Calculations with LDA in SIESTA serve to find the pressure that brings the minimum direct gap of SrSnO3 (I4/mcm) to 2.21 eV, to within 0.04 eV. Calculations are available only at 0, 1.5, 3 and 6 GPa, so the answer must be chosen from these settings.

At 1.5 GPa, the starting point, the result is 2.00 eV. The value is below the target. As a single point gives no direction, the next run is at 0 GPa, which yields 1.90 eV. From a linear estimate based on the last two runs, the target should lie near 4.6 GPa. The run at 6 GPa, the nearest available setting, gives 2.28 eV. Since the runs at 1.5 GPa and 6 GPa bracket the target, 3 GPa is tried next and gives 2.09 eV. With 2.21 eV lying between the results for the adjacent settings 3 GPa and 6 GPa, and neither result within the tolerance, no setting qualifies. The result for 6 GPa, 2.28 eV, is the closest. Linear interpolation suggests about 4.9 GPa as the setting that would reach the target.